Search over pressure for a chosen lattice parameter a of GaN (zinc blende)

PBEsol calculations in Quantum ESPRESSO 7.5 are used to find the pressure at which GaN (zinc blende) has a lattice parameter a of 4.442 Å, to within 0.003 Å. The available settings are 0, 2, 4, 6 and 8 GPa, and no runs can be made at other values.

Run 1 at 0 GPa yields 4.499 Å. The value so far is too high. Since pressure usually shortens the lattice parameters, the next setting is 4 GPa, which gives 4.469 Å. From a linear estimate, the target lies at about 7.6 GPa. Running the nearest setting, 8 GPa: 4.441 Å. This meets the target within the tolerance, and no further runs are needed.